# Density as a selection criterion for crystals of four elements

Problem: from 10 crystals of four elements, find a crystal with a density of 4.0 g/cm³ (tolerance 0.2 g/cm³). The density is computed with PBE in CP2K for one candidate at a time. For all candidates the mean atomic mass is known in advance:

| candidate | structure | mean atomic mass (u) |
|---|---|---|
| La2Ni4Si3Ge | Amm2 | 66.9 |
| NiPd2PtSi4 | Pm | 72.4 |
| KScHf2O6 | P4/mmm | 53.7 |
| AlGa5P5N | Cm | 45.4 |
| AlGa7As6N2 | R3 | 62.0 |
| Mg2PbSe2S | P-3m1 | 74.3 |
| KHf2BiO6 | Fm-3m | 70.1 |
| Zn2Hg2Te3Se | Pmm2 | 124.2 |
| LiYSeO | P3m1 | 47.7 |
| Si4GeSnP8 | Pm | 39.4 |

Earlier results for crystals of four elements show that those with a higher mean atomic mass mostly have a higher density. This guides the choice of candidates.

The calculation for La2Ni4Si3Ge, the first candidate, gives a density of 6.6 g/cm³. The result is above the target. The next candidate should have a lower mean atomic mass, and Si4GeSnP8 (mean atomic mass 39.4 u) gives 3.0 g/cm³. A linear estimate places the target near a mean atomic mass of 47.0 u. The next candidate is LiYSeO (47.7 u), the closest of those remaining, with a result of 4.1 g/cm³. This matches the target of 4.0 g/cm³ within the tolerance. The crystal sought has been found.